Which of 11 crystals that contain potassium has a minimum direct gap of 5.344 eV, within 0.200 eV? To find out, we calculate the minimum direct gap with HSE06@PBE in GPAW, one candidate at a time. These calculations start from structures that had already been relaxed with another method, PBE.

To guide the search, the mean atomic mass of each candidate is listed below:

| candidate | mean atomic mass (u) |
|---|---|
| K2TaSbO6 (P4/mmm) | 47.7 |
| K2PtH6 (Fm-3m) | 31.0 |
| CsKPdBr4 (Pmmm) | 85.4 |
| K3As (P6_3/mmc) | 48.1 |
| K2NaGaAs2 (Ibam) | 53.5 |
| KLiBr2 (P4/mmm) | 51.5 |
| KNaGeF6 (F-43m) | 27.6 |
| K6IBrO2 (P4/mmm) | 47.3 |
| K2ICl (R-3m) | 60.1 |
| K2MgPbO4 (F-43m) | 46.7 |
| KGaF4 (I4/mcm) | 30.8 |

The choice is guided by a pattern seen earlier in crystals that contain potassium. Those whose mean atomic mass is higher mostly have a smaller minimum direct gap.

We start with KNaGeF6, which comes out at 8.034 eV.

The result is above the target, so we turn to a crystal with a higher mean atomic mass, namely K2MgPbO4 (46.7 u), which gives 2.734 eV.

On a straight line through the last two results, the target falls at a mean atomic mass of about 37.3 u. So we try K2PtH6, the closest one left at 31.0 u, and get 5.122 eV.

A linear estimate from the last two results points to a mean atomic mass near 29.5 u. Of those still untested, KGaF4 is closest at 30.8 u, and it comes out at 6.928 eV.

After four runs, the search comes up empty. Going by the results so far and the rule that guided the search, the crystal we want should have a mean atomic mass between 30.8 u and 31.0 u, yet none of the remaining candidates falls in that window. The closest result was that of K2PtH6, at 5.122 eV.